### Adjusting biaxial strain in the (110) plane to reach a chosen density for BaF2 (fluorite)

We want the biaxial strain in the (110) plane that brings the density of BaF2 (fluorite) to 4.70 g/cm³, give or take 0.01 g/cm³. Calculations with MACE-MPA-0, run in MACE, are used to find it. Worth bearing in mind that runs are limited to -3, -2, -1 and 0 %.

We begin at 0 %, which gives 4.65 g/cm³. Current result too low. Physically, stretching a crystal usually lowers its density. That points towards -1 %, which returns 4.70 g/cm³. With 4.70 g/cm³ at -1 %, the target of 4.70 g/cm³ is met, and the search ends after two runs.